The question is which strain along [0001] under uniaxial stress brings the volume per atom of MoGeC2 (P3m1) to 12.467 Å³, within 0.010 Å³. Each run uses PET-MAD-S 1.6 in UPET. The search is limited to runs at 0, +1.5, +3 and +4.5 %.

The search starts at 0 % and gets 12.400 Å³. Because stretching a crystal usually gives it more volume, a value that is too low points to +1.5 %. That setting gives 12.470 Å³. That meets the target of 12.467 Å³ within tolerance. The search stops here, after two runs. By interpolation, about +1.44 % would give exactly 12.467 Å³.